### Effect of biaxial strain in the (110) plane on the mean nearest-neighbour distance of InAs (zinc blende)

Calculations with PBE, performed in GPAW 26.7.0, are used to determine the biaxial strain in the (110) plane at which InAs (zinc blende) attains a mean nearest-neighbour distance of 2.679 Å, within 0.001 Å. Results may be obtained at 0, +0.75, +1.5 and +2.25 %, but not at intermediate or other settings.

The first run, at 0 %, gives 2.673 Å. At this stage the result was too low. It is known that stretching a crystal usually moves its atoms apart. Accordingly, the search moved to +0.75 %, where the calculated value was 2.678 Å. As this is within the tolerance of the target value, no further runs were made. The search required two runs.